For SnO2 (rutile), the share of Sn replaced by Hf is varied until the Young's modulus comes to 274 GPa within 2 GPa, with each run calculated by PBEsol in VASP. The available settings are 0, 25, 50, 75 and 100 %, and runs at settings in between are not possible.

The search begins at 50 %, which gives 247 GPa. Since the value is too low and a single run gives no direction, 0 % is tried next, with a result of 227 GPa. Going the other way instead, the run at 75 % gives 262 GPa.

The last change moved toward the target without reaching it, and 100 %, further on, gives 275 GPa. This lies within the tolerance, so the search ends here. Exactly 274 GPa would correspond to about 98.1 %, interpolated between the runs.